The question is at which strain along [0001] under uniaxial stress the volume per atom of Ti4NbN5 (R-3m) reaches 9.907 Å³, within 0.006 Å³. I answered it with SevenNet-0 calculations in SevenNet 0.13.0. You can't pick an arbitrary value here. Runs are possible only at -1.5, 0, +1.5 and +3 %.

I started at +1.5 %, which gives 9.943 Å³. At this point the result is too high. The physics helps here: stretching a crystal usually gives it more volume. So 0 % is the sensible next step, and it returns 9.904 Å³. That is within the tolerance, so the search stops here. For exactly 9.907 Å³, interpolation between the runs gives about +0.12 %.